Among 11 crystals with the antifluorite structure, which one reaches an elastic constant C11 of 112.85 GPa within 6.00 GPa? The elastic constant C11 is calculated for a single candidate at a time, using PET-OMAD-S in UPET 0.3.1.

The table below gives the mean nearest-neighbour distance for each candidate, as obtained in earlier calculations.

```
candidate  mean nearest-neighbour distance (Å)
K2S                                     3.1759
Al2Au                                   2.6001
Zn2Pb                                   2.8104
In2Pd                                   2.7537
Ru2P                                    2.3735
Na2O                                    2.3992
Al2Pt                                   2.5527
Ag2Pt                                   2.6707
In2Pt                                   2.7602
Rb2S                                    3.3225
Ga2Pt                                   2.5631
```

To choose the next candidate, we rely on a trend seen in earlier results for crystals with the antifluorite structure: a larger mean nearest-neighbour distance mostly comes with a lower elastic constant C11.

Our first choice is K2S. Its elastic constant C11 is 35.66 GPa.

Too low, so we move to a smaller mean nearest-neighbour distance and try Zn2Pb (2.8104 Å). Its result is 45.62 GPa.

To bring the result up, we choose Al2Au, whose mean nearest-neighbour distance is smaller at 2.6001 Å. The calculation gives 133.19 GPa.

Drawing a straight line through the last two points, we expect the target at a mean nearest-neighbour distance of roughly 2.6489 Å. Ag2Pt, with 2.6707 Å, is nearest among those left. Its result is 115.28 GPa.

This crystal meets the target of 112.85 GPa within the tolerance, which ends the search after four runs.